Using VASP with PBE, we look for the biaxial strain in the (001) plane at which the strain normal to the plane of Sr2TiMnO6 (P4/mmm) comes to -0.512 %, to within 0.100 %. Runs are possible only at -1.6, -0.8, +0.8 and +1.6 %.

A first calculation at +1.6 % returns -0.978 %. Next is -0.8 %, chosen because a crystal that is stretched in a plane usually gets thinner across it and the value so far is too low. It gives 0.528 %. From the last two results, a straight line suggests roughly +0.86 %. The nearest choice is +0.8 %, which gives -0.505 %. This falls within the tolerance, so the search for -0.512 % ends with three runs.